**Selecting by minimum direct gap from a set of crystals of space group P3m1**

Calculations with B3LYP in VASP, one candidate at a time, are used to find which of 13 crystals of space group P3m1 has a minimum direct gap of 0.71 eV, within 0.10 eV. The crystal structures used here had been relaxed beforehand with PBE. To guide the search, we use the mean atomic mass of each candidate, which is already available:

| candidate | mean atomic mass (u) |
|---|---|
| YScGaN3 | 40.93 |
| SrCeO3 | 55.15 |
| In3As2P | 87.55 |
| GaIn5P6 | 69.14 |
| YScAlN3 | 33.81 |
| Sc2AlInN4 | 35.97 |
| AlGaInAs3 | 72.72 |
| Al2InSb2As | 81.20 |
| Al4B4Sb5As3 | 61.55 |
| YAl2GaN4 | 33.58 |
| YScInN3 | 48.45 |
| LuScO3 | 53.58 |
| ZnSiN2 | 30.37 |

We can be guided by a trend seen before in crystals of space group P3m1: those with a higher mean atomic mass mostly have a smaller minimum direct gap. A calculation for AlGaInAs3 comes first and yields 0.94 eV. Too high. We therefore choose Al2InSb2As, whose mean atomic mass is higher (81.20 u), and find 0.75 eV. This crystal meets the requirement, and we stop here after two runs.